Among 9 crystals that contain aluminium, I'm looking for one whose elastic constant C44 comes to 51 GPa, within 4 GPa. Method: PBEsol in VASP 6.6.1, one candidate per run.

Earlier calculations give the volume per atom of every candidate, listed below.

```
candidate,structure,volume per atom (Å³)
Al3AsP2,P-4m2,21.252
NaAlCd2Te4,I-42m,34.044
Ta2Al3Cu,R-3m,14.736
Al2Ru,I4/mmm,13.679
MgAl2Se4,spinel,22.079
Al4AsP3,R3m,21.058
Al2CuRu3,P-3m1,12.953
Sc2AlInN4,P3m1,13.509
ScAlIn2N4,R-3m,11.183
```

For crystals that contain aluminium, previous results show the elastic constant C44 is mostly lower where the volume per atom is larger. We use this to pick the next candidate.

First candidate: NaAlCd2Te4. Its elastic constant C44 comes out at 14 GPa. That's too low, so next is a crystal with a smaller volume per atom: Al3AsP2, at 21.252 Å³. It gives 57 GPa. The last two results, joined by a straight line, point to a volume per atom of about 23.037 Å³. Among the candidates left, MgAl2Se4 is nearest, with 22.079 Å³, and gives 44 GPa. Nothing found after three runs. The goal was 51 GPa, and the results point to a volume per atom somewhere between 21.252 Å³ and 22.079 Å³. No candidate left to try sits in that range. The nearest value came from Al3AsP2, with 57 GPa.